For NbVS4 (Cmmm), which pressure gives a density of 4.329 g/cm³, within 0.010 g/cm³? Each run is an LDA calculation in SIESTA 5.4.2. The set of possible settings is fixed. It consists of 0, 2, 4 and 8 GPa.

The first run is at 0 GPa. It gives 4.199 g/cm³. Because pressure raises the density and the current value is too low, the next setting to try is 4 GPa. This yields 4.327 g/cm³. The tolerance is met. The search stops here.